## Determination of the pressure that yields a target lattice parameter b in Sn4TeSeS2 (Pm)

The question addressed here is at which pressure the lattice parameter b of Sn4TeSeS2 (Pm) reaches 4.0753 Å, within 0.0040 Å. It is answered by LDA calculations in VASP 6.6.1. Only the settings 0, 1.5, 3 and 6 GPa are accessible to the calculations.

At 0 GPa, the first calculation yields 4.0954 Å.

The current value is too high. It is known that pressure usually shortens the lattice parameters. The search therefore moves to 1.5 GPa, which yields 4.0737 Å.

With this result inside the tolerance, the search ends.